This search looks for a basal-plane phonon-limited resistivity at 300 K of 8.26 μΩ cm, within 0.70 μΩ cm, among 13 crystals that contain gold. Each candidate is calculated in turn, using PBEsol in the unnamed plane-wave code. The table lists the Drude plasma energy of each candidate from earlier calculations.

\begin{tabular}{lrr}
\hline
candidate & structure & Drude plasma energy (eV) \\
\hline
In2AuPd2 & P3m1 & 6.41 \\
HfAu2 & I4/mmm & 2.92 \\
NbAu3 & P4/mmm & 6.42 \\
AuPt2 & I4/mmm & 6.35 \\
InAuPd2 & P3m1 & 5.48 \\
InAg2Au & P-6m2 & 7.11 \\
AgAu5 & R32 & 8.05 \\
InAu2Pd & P4/mmm & 6.52 \\
AgAu3 & I4/mmm & 8.24 \\
InAgAuSb & P3m1 & 6.39 \\
InCuAuSb & P3m1 & 6.70 \\
GaAg2Au & P-6m2 & 7.07 \\
CuAuPdSn2 & P3m1 & 5.95 \\
\hline
\end{tabular}

In earlier results for crystals that contain gold, the Drude plasma energy and the basal-plane phonon-limited resistivity at 300 K mostly move in opposite directions. A higher Drude plasma energy points to a lower basal-plane phonon-limited resistivity at 300 K. This guides the search. The first candidate is NbAu3. Its basal-plane phonon-limited resistivity at 300 K comes out as 9.64 μΩ cm. Too high. We pick a candidate with a higher Drude plasma energy, InAu2Pd (6.52 eV). The result is 11.20 μΩ cm. InAu2Pd goes the wrong way. The Drude plasma energy alone does not decide the result. We continue. Being too high, this result points to a crystal with a higher Drude plasma energy. The choice falls on InCuAuSb (6.70 eV), which yields 8.55 μΩ cm. This crystal is the match. The search took three runs.